### Selecting from crystals that contain potassium by formation energy

Which of 12 crystals that contain potassium has a formation energy of -1.19 eV/atom, within 0.07 eV/atom? The formation energy is calculated for one candidate at a time with r2SCAN+D3(BJ)-ATM in the unnamed plane-wave code. From earlier calculations, the volume per atom of every candidate is already known, as listed below.

\begin{tabular}{lr}
\hline
candidate & volume per atom (Å³) \\
\hline
KLiNb2O6 (R3m) & 12.66 \\
K2BrClO6 (R3m) & 16.23 \\
K2La2ZrSn3O12 (I4mm) & 13.48 \\
KNbO3 (cubic perovskite) & 12.70 \\
KLiNb2O6 (R3) & 12.38 \\
KNbO3 (C2/m) & 15.66 \\
K3Ta2NbO9 (P4/mmm) & 12.66 \\
KLiTaNbO6 (R3) & 12.37 \\
K2O (antifluorite) & 21.08 \\
K2TaNbO6 (Fm-3m) & 12.67 \\
K2TaBiO6 (Amm2) & 13.54 \\
K2TaNbO6 (Pm) & 12.76 \\
\hline
\end{tabular}

Since earlier results for crystals that contain potassium show a higher formation energy mostly where the volume per atom is larger, the candidates are chosen with this in mind.

1. The first candidate is K2TaNbO6 (Fm-3m), with a formation energy of -2.88 eV/atom.
2. The next candidate, K2O, has a larger volume per atom (21.08 Å³), as the last result was too low. It gives -1.22 eV/atom.

This is the crystal that was looked for, and the search ends here.